At which strain along [001] under uniaxial stress does the mean nearest-neighbour distance of SiGe2Sn (P-4m2) come to 2.539 Å, within 0.001 Å? PBE calculations in VASP 6.6.1 were used to find out. The available runs covered 0, +1.2, +2.4 and +3.6 %, and nothing in between or beyond.

A first calculation at 0 % returned 2.535 Å. Because stretching a crystal usually moves its atoms apart, and because the value so far was too low, the search continued with +1.2 %. This run gave 2.539 Å. That value lay within the tolerance, and the search was closed.